## A screen of crystals that contain lead by maximum zone-centre phonon frequency without LO shift

Which of 12 crystals that contain lead has a maximum zone-centre phonon frequency without LO shift of 206 cm⁻¹, within 20 cm⁻¹? The maximum zone-centre phonon frequency without LO shift was calculated for one candidate at a time with MACE-MPA-0 in MACE 0.3.16. The mean atomic mass is available for all candidates and is tabulated here.

| candidate | structure | mean atomic mass (u) |
|---|---|---|
| Ba2TaPbO6 | P4/mmm | 75.9 |
| La2ZrPbO6 | R32 | 67.2 |
| Fe2Pb | P6_3/mmc | 106.3 |
| HgSnPb4Te6 | P-3m1 | 159.5 |
| SrSnPb | P6_3/mmc | 137.8 |
| Ti3PbO8 | Cmmm | 39.9 |
| Sn2Pb3Se4S | Cm | 120.7 |
| Si5Ge6Pb | Cm | 65.3 |
| Pb2TeSe | P4/mmm | 155.2 |
| SnPb7 | Pmm2 | 196.1 |
| Zr3Sn2Pb5O15 | R3m | 71.5 |
| ZrSnPb2O6 | P4mm | 72.0 |

Among crystals that contain lead, a higher mean atomic mass has in earlier results mostly gone together with a lower maximum zone-centre phonon frequency without LO shift, and the search makes use of this.

1. Starting with Ba2TaPbO6, the result is 689 cm⁻¹.
2. The next candidate is HgSnPb4Te6, selected for its higher mean atomic mass of 159.5 u, since the previous value was too high. Its result is 135 cm⁻¹.
3. Linear estimate from the last two points: target at a mean atomic mass of about 148.8 u. Closest remaining candidate: Pb2TeSe, at 155.2 u. Result: 73 cm⁻¹.
4. The result for Pb2TeSe does not follow the expected trend and moves away from the target. The mean atomic mass is therefore only a partial guide, and further candidates are considered. The next candidate is SrSnPb, selected for its lower mean atomic mass of 137.8 u, since the previous value was too low. Its result is 124 cm⁻¹.
5. The last two results define a straight line. It reaches the target at a mean atomic mass of about 109.8 u. Among those left, Fe2Pb is closest, at 106.3 u, and gives 194 cm⁻¹.

The result falls within the tolerance, so this crystal is the one that was looked for, and the search ends after five runs.